# Mean nearest-neighbour distance among crystals of space group Cm that contain phosphorus

Among 10 crystals of space group Cm that contain phosphorus, the target is a mean nearest-neighbour distance of 2.39 Å to within 0.01 Å. Calculations use PET-OMat-S in UPET 0.3.1 and treat one candidate at a time. The following table gives the known mean atomic mass of every candidate.

| candidate | mean atomic mass (u) |
|---|---|
| Ga6PN5 | 43.28 |
| AlGa2In2P5 | 55.09 |
| Al4AsP3 | 34.47 |
| Al4As3P | 45.46 |
| AlIn6As5P2 | 82.32 |
| Al4InAs2P3 | 46.55 |
| Ga4AsP3 | 55.84 |
| In2CdSnAs3P | 89.56 |
| Al4In2As3P3 | 54.60 |
| In4AsP3 | 78.39 |

Earlier results show a trend for crystals of space group Cm that contain phosphorus. Those whose mean atomic mass is higher mostly have a larger mean nearest-neighbour distance, and this guides the selection.

The search begins with Ga6PN5, which gives 2.00 Å.

That is too low, so a crystal with a higher mean atomic mass comes next: In2CdSnAs3P, with a mean atomic mass of 89.56 u. It gives 2.61 Å.

Joining the last two results by a straight line gives a mean atomic mass of roughly 72.87 u. Among those left, In4AsP3 is nearest at 78.39 u. It yields 2.59 Å.

The result exceeds the target. Moving to a lower mean atomic mass, we take Ga4AsP3 (55.84 u), which gives 2.40 Å.

With this result the crystal in question is found, after four runs.